To find which of 11 crystals of space group I4/mmm that contain oxygen had a formation energy of -3.4933 eV/atom (tolerance 0.0700 eV/atom), I calculated the formation energy candidate by candidate using MACE 0.3.16 with MACE-MPA-0. Values of volume per atom for all candidates were available from earlier calculations, as follows:

| candidate | volume per atom (Å³) |
|---|---|
| Ca5S4O | 21.8 |
| Zr2HfO6 | 11.3 |
| Zr2Pb3O7 | 15.7 |
| Ti2N2O | 14.5 |
| Ba2Sc2CuO6 | 15.3 |
| BaSr2Hf4PbO12 | 14.4 |
| Al2TeO2 | 14.6 |
| YAgPt2O4 | 13.5 |
| Mg4ZnO5 | 9.8 |
| Li2Ta2CdO7 | 12.2 |
| Zr4HfO10 | 11.3 |

In earlier results for crystals of space group I4/mmm that contain oxygen, the formation energy was mostly higher when the volume per atom was larger, which I used to pick the next candidate.

I started with Ti2N2O, which gave -2.0570 eV/atom. Since the value was too high, I went for Zr2HfO6, with a smaller volume per atom of 11.3 Å³. It came out at -3.5206 eV/atom. That was within the tolerance of the target, so this crystal was the one I was looking for.